Screening crystals that contain strontium for a target volume per atom

You want to know which of 12 crystals that contain strontium comes to a volume per atom of 13.2 Å³, give or take 0.7 Å³. I work through them one at a time with HSE06 in VASP.

I start from the known mean atomic mass of the candidates, listed here.

| candidate | mean atomic mass (u) |
|---|---|
| SrCaO2 (R-3m) | 39.92 |
| SrSiO3 (cubic perovskite) | 32.74 |
| BaSr3O4 (Pm-3m) | 58.02 |
| BaSrScSbO6 (R3) | 48.77 |
| Sr2CaSe3 (P-3m1) | 75.37 |
| SrTiO3 (R-3c) | 36.70 |
| SrSnO3 (Imma) | 50.87 |
| SrZnAsF (P4/nmm) | 61.73 |
| SrCaTi2O6 (P4/mmm) | 31.94 |
| Sr2NbAlO6 (P4/mmm) | 39.11 |
| Sr2TaAlO6 (P4/mmm) | 47.92 |
| SrSnSe3 (cubic perovskite) | 88.65 |

Among crystals that contain strontium, a higher mean atomic mass mostly goes with a larger volume per atom, according to earlier results. That guides which candidate I try.

First comes SrZnAsF. Its volume per atom is 19.4 Å³. Since the result lies above the target, I pick Sr2TaAlO6, whose mean atomic mass is lower at 47.92 u. It gives 11.9 Å³. A linear estimate places the target at a mean atomic mass near 50.31 u. Among the remaining crystals, SrSnO3 with 50.87 u is closest. It gives 13.2 Å³. This lies within the tolerance, so the search ends with this crystal after three runs.